Finding the strain along [1-100] under uniaxial stress that gives SnSe2 (CdI2 type) a chosen volume per atom

For SnSe2 (CdI2 type), we search for the strain along [1-100] under uniaxial stress that brings the volume per atom to 25.720 Å³, accepting any result within 0.030 Å³. All runs use PBE+D3(BJ) in VASP. Runs are available at -3, -1.5, 0, +1.5 and +3 % and at no other settings.

The search opens with a run at +3 %, which gives 25.813 Å³.

The value obtained so far is too high. Since stretching a crystal usually gives it more volume, the next run uses +1.5 %, which gives 25.709 Å³. This is within the tolerance, so the search is complete.